### A crystal with the wanted Debye temperature among crystals of space group P4/mmm

Task: among 13 crystals of space group P4/mmm, locate one whose Debye temperature lies within 9.00 K of 193.25 K. Each candidate gets its own PET-OMAD-S calculation in UPET 0.3.1.

For each candidate, the volume per atom is already known from earlier calculations. The table collects these values.

```
candidate,volume per atom (Å³)
ScTiRu2,14.871
Al2RhRu,13.103
Sn2AsP,22.140
LiScPd2,15.153
Pb2SeS,27.112
ZrHfGe2,19.534
ScZrRu2,16.276
NaAgCl2,20.836
ScHfRu2,16.145
TiGa,15.108
LaAgPb5,28.974
LuAl2InAs4,20.603
Al5Ag3,16.250
```

Earlier results for crystals of space group P4/mmm show that those with a larger volume per atom mostly have a lower Debye temperature. This guides the choice of candidates.

1. Starting candidate ZrHfGe2. Result: 307.39 K.
2. The result lies above the target. Next is Pb2SeS, whose volume per atom is larger (27.112 Å³), and it yields 189.58 K.

The result meets the target of 193.25 K, so this crystal is the answer.